Matching a required formation energy within a set of crystals of space group P3m1

For 9 crystals of space group P3m1, the aim is to find one with a formation energy of -0.984 eV/atom (tolerance 0.040 eV/atom). The formation energy was obtained one candidate at a time, using PBE+D3(BJ)-ATM in the unnamed plane-wave code. The following table lists the previously calculated volume per atom of each candidate.

| candidate | volume per atom (Å³) |
|---|---|
| NaLiSe2 | 21.56 |
| NaLiTe2 | 27.36 |
| GaAgSeS | 23.68 |
| GaTlSeS | 25.79 |
| MgZnAsF | 20.34 |
| GaCuSeS | 21.29 |
| ZrTiSe2S2 | 21.46 |
| GaInSeS | 25.37 |
| NaLiO2 | 10.35 |

Among crystals of space group P3m1, volume per atom and formation energy mostly rise together according to earlier results. This trend was used to pick the next candidate.

1. A first calculation for GaCuSeS yields -0.220 eV/atom.
2. Too high a value is obtained, so the search moves to a smaller volume per atom. NaLiO2, at 10.35 Å³, gives -1.242 eV/atom.
3. The value is too low. A candidate with a larger volume per atom, MgZnAsF at 20.34 Å³, was calculated next and yields -1.073 eV/atom.

No crystal meeting the criterion was identified in three runs. The required volume per atom is estimated to lie between 20.34 Å³ and 21.29 Å³, judging from the results obtained and the rule followed in the search. None of the candidates not yet computed has a value in that range. The best result was recorded for MgZnAsF: -1.073 eV/atom.